Which of these 10 crystals of space group P-3m1 that contain selenium has a mean nearest-neighbour distance of 2.6172 Å, within 0.0100 Å? The mean nearest-neighbour distance is calculated with r2SCAN+rVV10 in VASP 6.6.1, one candidate at a time. The table below gives the known mean atomic mass of each candidate.

\begin{tabular}{lr}
\hline
candidate & mean atomic mass (u) \\
\hline
SnTeSe & 108.43 \\
TiPtSe2S2 & 77.50 \\
ZrWTeSe3 & 106.60 \\
ZrHfSe4 & 97.60 \\
HfPtSe2S2 & 99.27 \\
In2Pb2Se5 & 115.43 \\
Ga2Ge2Se5 & 75.51 \\
HfTiSe4 & 90.37 \\
PtSn4Se10 & 97.31 \\
ZrPtSe2S2 & 84.73 \\
\hline
\end{tabular}

Earlier results for crystals of space group P-3m1 that contain selenium show that those with a higher mean atomic mass mostly have a larger mean nearest-neighbour distance. This helps decide which candidate to try next. Starting with In2Pb2Se5, we get 2.8617 Å. The result is above the target, so the next candidate should have a lower mean atomic mass. HfTiSe4, with 90.37 u, comes out at 2.6121 Å. This is the crystal the search was after, found after two runs.